Calculations with PBEsol in VASP are used to find the share of S replaced by Se at which SnS2 (I-42d) has a density of 3.70 g/cm³, to within 0.07 g/cm³. The choice is limited to 0, 25, 62.5, 87.5 and 100 %, because runs were possible only at these settings.

A first run at 62.5 % results in 4.55 g/cm³. This lies above the target. To find out which way to go, a second run is made at 0 %, and it gives 3.68 g/cm³.

This meets the target within the tolerance, which ended the search. By interpolation between the runs, exactly 3.70 g/cm³ corresponds to about 1.4 %.